The aim is to find the biaxial strain in the (0001) plane at which ScGe2SbTe5 (P3m1) has a volume per atom of 29.615 Å³, within 0.100 Å³. The runs were made with rev-vdW-DF2 in VASP 6.6.1. The choice is limited to -3, -1.5, 0, +1.5 and +3 %, since these are the only settings at which runs can be made.

The search starts at 0 %, with a result of 29.157 Å³.

Here the value is too low, and stretching a crystal usually gives it more volume. This points to +1.5 % as the next setting, which yields 29.668 Å³.

This is within the tolerance of the target, so the search ends after two runs.